**Which thickness of a film with (11-20) faces gives MgCdTe2 (R3m) the band gap I want**

This page records a search for the thickness of a film with (11-20) faces that brings the band gap of MgCdTe2 (R3m) to 2.50 eV (tolerance 0.04 eV), using PBEsol in CP2K. The crystal structures were relaxed with r2SCAN before these calculations. The only settings available for runs are 4.6, 6.9, 9.2 and 11.4 Å.

I began with 9.2 Å and got 1.90 eV. Too low so far. With only one point the direction is unclear, so the second run is at 11.4 Å, giving 1.75 eV. This went the wrong way, and the next run is at 6.9 Å instead, with 1.93 eV. Right direction, not far enough yet. Next is 4.6 Å, giving 2.50 eV. The target of 2.50 eV is met within the tolerance, and the search stops.